Among 12 crystals of 5 elements, we look for one with a mean nearest-neighbour distance of 2.315 Å, within 0.020 Å, calculating the mean nearest-neighbour distance with PBE in SIESTA 5.4.2 for one candidate at a time.

The mean atomic mass is already known for every candidate and is listed below.

```
candidate             mean atomic mass (u)
ScAl2GaSiO8 (Cm)                      25.0
ZrHfCo4Si3Ge (Amm2)                   66.2
CsRbHf2Cu2N4 (I-42m)                  75.8
Cs2SnPbICl5 (Pmmm)                    89.6
MgSiGeSnN4 (P1)                       37.5
Al5In3Sb4P2N2 (Cm)                    66.0
SrNbCrPbO6 (F-43m)                    53.6
Zn4Cd4TeSeS6 (Fmm2)                   69.4
BaCaZrNbO6 (Cm)                       45.8
Li4Cd2GeSnS8 (Pm)                     43.8
SrLi2TaNbS7 (Cmmm)                    50.0
BiSb3PClO4 (Cm)                       70.5
```

Earlier work on crystals of 5 elements shows that their mean atomic mass and mean nearest-neighbour distance mostly rise together: a higher mean atomic mass tends to mean a larger mean nearest-neighbour distance. This informs our choice. For ZrHfCo4Si3Ge, the first candidate, we obtain 2.377 Å. The value lies above the target, so we move to Al5In3Sb4P2N2, whose lower mean atomic mass of 66.0 u should help. It gives 2.315 Å. That result lies within the tolerance, which makes this crystal the one sought. The search took two runs in total.